We want the minimum direct gap of ZnGa4CdO8 (F-43m) to come to 4.13 eV, give or take 0.01 eV, and we look for the pressure that does this. Each run is an mBJ calculation in VASP 6.6.1. The crystal structures were relaxed beforehand with a different method, PBEsol. We can only run the calculation at the following settings: 0, 2.5, 5, 7.5 and 10 GPa.

We start at 7.5 GPa and obtain 4.26 eV. That is too high, and from a single run we cannot tell which way to go. A second run at 2.5 GPa gives 4.13 eV. This is close enough to 4.13 eV, so the search is complete after two runs.